I search for the biaxial strain in the (001) plane that gives Al2CuRh (P4mm) a mean nearest-neighbour distance of 2.5676 Å (tolerance 0.0030 Å), calculating with PBE in Quantum ESPRESSO 7.5. I can only run the calculations at -2, -1, 0, +1 and +2 %.

I start at -1 %, which gives 2.5187 Å. The last result is too low, and stretching a crystal usually moves its atoms apart. I therefore chose 0 % as the next setting. Result: 2.5342 Å. From a straight line through the last two runs the target should lie at about +2.2 %. At +2 %, the closest I can use, I get 2.5672 Å. That is inside the tolerance, and I need no further runs.